The aim of this search is to find the biaxial strain in the (001) plane at which the Fermi velocity of ScH2 (fluorite) reaches 5.82 ×10⁵ m/s, within 0.01 ×10⁵ m/s. Each setting is checked by a calculation with r2SCAN in GPAW 26.7.0. The available settings are 0, +1, +2 and +3 %, and runs at any other setting are not possible.

At 0 %, the starting point, the result is 5.95 ×10⁵ m/s.

With the starting setting at the edge of what is available and its result above the target, the search can only proceed in one direction. It moves to +2 %, where the calculation returns 5.82 ×10⁵ m/s. The result is within the tolerance, so the workflow accepts it and stops the search.